**Search over share of Sc replaced by Al for the target lattice parameter a of YSc5N6 (P2/m)**

The question is which share of Sc replaced by Al gives YSc5N6 (P2/m) a lattice parameter a of 5.559 Å, within 0.010 Å. It was answered by calculations with PBEsol in Quantum ESPRESSO. Bear in mind that we can only look at 0, 20, 60, 80 and 100 %, since those are the settings for which runs can be done here.

At 80 %, the starting point, the result is 5.261 Å.

The value is below the target. With only one point the direction is not yet known, so we tried 20 % next and got 5.526 Å.

That moved toward the target without reaching it. Going further, to 0 %, gives 5.558 Å.

That meets the target within the tolerance, which ends the search after three runs.